### Reaching a chosen band gap in SiC (wurtzite) by adjusting the biaxial strain in the (0001) plane

This work finds, by G0W0@LDA calculations with ABINIT, the biaxial strain in the (0001) plane for which the band gap of SiC (wurtzite) equals 3.305 eV to within 0.010 eV. The structures used here come from relaxations with PBE. The accessible settings are limited to -1, -0.5, 0, +0.5 and +1 %.

We start at +0.5 % and obtain 3.261 eV. Below target after one run, the search continues at −0.5 %, with a result of 3.155 eV. Next comes +1 %, the setting closest to the linear estimate of about +0.92 %. It gives 3.309 eV. Since this matches the target of 3.305 eV within the tolerance, no further runs are needed.

For reference, each run is given below in chronological order.

| strain (%) | band gap (eV) |
|---|---|
| 0.5 | 3.261 |
| −0.5 | 3.155 |
| 1 | 3.309 |